### Tuning of the mean nearest-neighbour distance of BaSrZn2S2O2 (Amm2) by thickness of a film with (010) faces

For BaSrZn2S2O2 (Amm2), the thickness of a film with (010) faces giving a mean nearest-neighbour distance of 2.1114 Å within 0.0040 Å is located with PBEsol calculations in the unnamed plane-wave code. Only 3.9, 5.8, 7.7 and 9.6 Å are supported as settings for new runs.

Starting at 9.6 Å, the result is 2.1878 Å. A result above the target was obtained at the very first setting, which lay at one end of the range. Only one direction was therefore left open, and 7.7 Å was run next, giving 2.1839 Å. Continuing in the same direction, a run at 3.9 Å gives 2.1124 Å. This result lies within the tolerance of the target value, so no further runs were made.